The task: among 12 crystals of space group Cm, find one whose effective electron mass is 0.113 mₑ, within 0.010 mₑ. We run r2SCAN in VASP 6.6.1 for one crystal at a time. Earlier calculations give the band gap of each candidate. Here they are.

\begin{tabular}{lr}
\hline
candidate & band gap (eV) \\
\hline
Nb2SnPb3O9 & 1.55 \\
MgZn2CdSeS3 & 2.30 \\
AlGa3PN3 & 0.42 \\
CdHgPbTe2Se & 0.89 \\
Zn4Te2SeS & 1.38 \\
MgZnGe2O6 & 1.04 \\
HfIn4Si2GeO14 & 3.11 \\
Cd5SnSeS5 & 1.53 \\
Zn4TeS3 & 1.39 \\
Cd6HgTe6Se & 0.78 \\
Ge5SnC6 & 1.66 \\
ScGe2SbTe5 & 0.41 \\
\hline
\end{tabular}

Earlier results for crystals of space group Cm link the two properties: a larger band gap mostly comes with a larger effective electron mass. This holds for crystals of space group Cm, and we use it to guide the choice.

The first candidate is Ge5SnC6. Its effective electron mass comes out as 0.321 mₑ. We are above the target. So we look for a smaller band gap. CdHgPbTe2Se, at 0.89 eV, gives 0.254 mₑ. The result is too high. We move to a smaller band gap and take AlGa3PN3 (0.42 eV). It gives 0.191 mₑ. That is too high. So next we pick a crystal with a smaller band gap: ScGe2SbTe5, at 0.41 eV. It gives 0.112 mₑ. It meets the target within the tolerance. We have found our crystal.